The aim here is to find the biaxial strain in the (0001) plane that gives Al2O3 (R-3c) a band gap of 8.182 eV, within 0.030 eV. I ran the calculations with HSE06@PBE in GPAW. Before these calculations, the crystal structures were relaxed with PBEsol. The available settings are -0.75, 0, +0.75 and +1.5 %. No runs are possible between or beyond these values.

The first run, at +0.75 %, gave 7.735 eV. The result lies below the target, but one run says nothing about the direction, so I added a run at −0.75 %. That gave 8.169 eV. Since this lies within the tolerance, no further runs were needed. The search took two runs in total.